Suppose we want the mean nearest-neighbour distance of MgZnSe2 (R3m) to be 2.4706 Å, give or take 0.0040 Å. What pressure is needed? Calculations with PET-OMAD-S, using UPET, will tell us. You cannot pick any setting you like, though. A run can be carried out at 0, 1.5, 3, 4.5 and 6 GPa only.

Starting at 1.5 GPa, we obtain 2.4512 Å. At the moment the value is too low. It helps to recall that pressure usually brings the atoms closer together. Following this, we choose 0 GPa, and the result is 2.4716 Å. That is close enough to the target of 2.4706 Å, and we can stop.